The task: find, among 14 films that contain molybdenum, a crystal whose density of states near the Fermi level equals 0.63 states/eV per atom to within 0.03 states/eV per atom. r2SCAN calculations in the unnamed code handle one candidate at a time.

From earlier calculations we already know the mean nearest-neighbour distance of every candidate. The table collects these values.

| candidate | crystal structure | film | mean nearest-neighbour distance (Å) |
|---|---|---|---|
| Mo2O3(11-20) | R-3c | 9.3 Å | 2.0143 |
| Ba2MoO4(001) | I4/mmm | 13.5 Å | 2.2380 |
| WMo3Si2Ge2(100) | – | 10 Å, W at the surface | 2.5047 |
| Ta4Mo2SiC5(100) | – | 10 Å, Mo at the surface | 2.1323 |
| WMoSi2C4(11-20) | P3m1 | 6.2 Å | 1.8729 |
| Ta5CoMo4(110) | P4/mmm | 9.0 Å | 2.6580 |
| Ta2Mo2CN(100) | I-4m2 | 6.5 Å | 2.0920 |
| WMoSi4(100) | Cmmm | 4.6 Å | 2.5114 |
| WMo5(100) | P2/m | 5.4 Å | 2.5178 |
| NaMoO2(11-20) | R-3m | 8.5 Å | 2.0977 |
| Ru3Mo(0001) | P6_3/mmc | 6.4 Å | 2.5924 |
| WMo(001) | Imma | 18.0 Å | 2.6966 |
| W4Mo(0001) | R-3m | 18.2 Å | 2.6548 |
| TiMo6(110) | C2/m | 8.6 Å | 2.5778 |

Among films that contain molybdenum, a larger mean nearest-neighbour distance mostly goes with a higher density of states near the Fermi level, according to earlier results. This guides our choice of candidates.

1. We start with Mo2O3(11-20), which gives 0.25 states/eV per atom.
2. Since the value is too low, we choose WMo3Si2Ge2(100), with a larger mean nearest-neighbour distance of 2.5047 Å, and obtain 0.65 states/eV per atom.

With this the target 0.63 states/eV per atom is reached, and this crystal is our answer. The search uses two runs.